### Finding the biaxial strain in the (001) plane at which Si4GeC3 (P-43m) reaches a given in-plane stress

At which biaxial strain in the (001) plane does the in-plane stress of Si4GeC3 (P-43m) come to 4.54 GPa, to within 0.50 GPa? We answer this question with rMS-RPBEl calculations in VASP 6.6.1. The admissible settings for a run are -1.6, -0.8, +0.8 and +1.6 %. No other values can be treated.

At +0.8 %, the initial run gives 2.31 GPa.

Because more stretching needs more tensile stress, a result that is too low tells us on which side of the current setting to look. The next run uses +1.6 % and yields 4.58 GPa.

This lies within the tolerance of the target, and the search ends here after two runs.

An interpolation between the runs places the exact value 4.54 GPa at roughly +1.586 %.